**Selection of a crystal by ionisation energy from films with (010) faces**

An ionisation energy of 5.06 eV, to within 0.10 eV, is the aim of a search among 11 films with (010) faces. Candidates are calculated one at a time with LDA in Quantum ESPRESSO.

For each candidate, the mean nearest-neighbour distance from earlier calculations is shown in the table.

| candidate | crystal structure | film | mean nearest-neighbour distance (Å) |
|---|---|---|---|
| ZnCd2Te2S(010) | Imm2 | 4.3 Å | 2.5026 |
| TiO2(010) | Pnma | 7.4 Å | 1.7975 |
| KNO3(010) | Pnma | 10.6 Å | 1.5284 |
| Li3Zn2SbO6(010) | C2/m | 4.5 Å | 1.9256 |
| ZrPbS3(010) | Pnma | 7.4 Å | 2.4499 |
| ZrO2(010) | P2_1/c | 5.2 Å | 1.9647 |
| Ga3AlN4(010) | Cm | 4.7 Å | 1.8348 |
| Pb2SeS(010) | C2/m | 8.4 Å | 2.7486 |
| Zn3Hg2Te4Se(010) | Imm2 | 8.7 Å | 2.5759 |
| ZrTiO4(010) | Pc | 9.8 Å | 1.8806 |
| TiSiO4(010) | Cmmm | 9.4 Å | 1.8044 |

Among films with (010) faces, a lower ionisation energy is mostly seen where the mean nearest-neighbour distance is larger, according to earlier results. This guides the selection. An ionisation energy of 7.91 eV is obtained for the first candidate, ZrTiO4(010). Too high a value is obtained, so the search moves to a larger mean nearest-neighbour distance. For Pb2SeS(010), with 2.7486 Å, the result is 4.83 eV. A straight line through the last two results places the target at a mean nearest-neighbour distance of about 2.6838 Å. Of the remaining candidates, Zn3Hg2Te4Se(010) comes nearest (2.5759 Å) and gives 5.05 eV. This crystal matches the target of 5.06 eV, and the search is stopped.